## Finding the share of Zn replaced by Cd that gives MgZn2O3 (P3m1) a chosen density

In this part I wanted to find out at which share of Zn replaced by Cd the density of MgZn2O3 (P3m1) reaches 5.24 g/cm³, within 0.04 g/cm³. To answer this I ran calculations with r2SCAN in the unnamed plane-wave code. Runs were possible only at 0, 25, 50, 75 and 100 %, so I had to choose from these values.

I started at 0 % and got 4.76 g/cm³. The starting setting was already at the limit of the range, and the value was too low, so only one direction was left to search. The run with 25 % gave 5.02 g/cm³.

The straight line through the two most recent points meets the target at about 46 %, so I chose 50 % as the nearest possible setting. This gave 5.25 g/cm³. The result is within the tolerance, which ended the search after three runs.